Which of 11 crystals that contain magnesium has a formation energy of -2.29 eV/atom, within 0.07 eV/atom? We calculate the formation energy for one candidate at a time, using PBEsol in the unnamed code. For every candidate, the mean nearest-neighbour distance is already known from earlier calculations. Here they are.

| candidate | structure | mean nearest-neighbour distance (Å) |
|---|---|---|
| Mg5ZnTe6 | P-31m | 2.91 |
| Mg2SiPb | P6_3/mmc | 2.95 |
| CaMgSe2 | C2/m | 2.67 |
| Mg2NbO3 | P-3m1 | 2.09 |
| Y3MgO | Pm-3m | 2.59 |
| Mg2Zn3SeS4 | I-4m2 | 2.38 |
| Mg2Zn3O5 | R3m | 1.97 |
| Mg2TaPt3 | P4/mmm | 2.76 |
| MgTiZnSnO6 | R3 | 1.95 |
| MgZn3O4 | Cm | 1.97 |
| Mg5ZnO6 | P4/mmm | 2.10 |

Among crystals that contain magnesium, a larger mean nearest-neighbour distance has mostly gone with a higher formation energy in earlier results. This helps us decide which candidate to try.

The first candidate is Mg2SiPb, which gives 0.34 eV/atom.

Too high. To bring the value down, we move to a smaller mean nearest-neighbour distance. The next candidate is MgTiZnSnO6 with 1.95 Å, and it gives -2.29 eV/atom.

This crystal meets the target of -2.29 eV/atom. The search took two runs.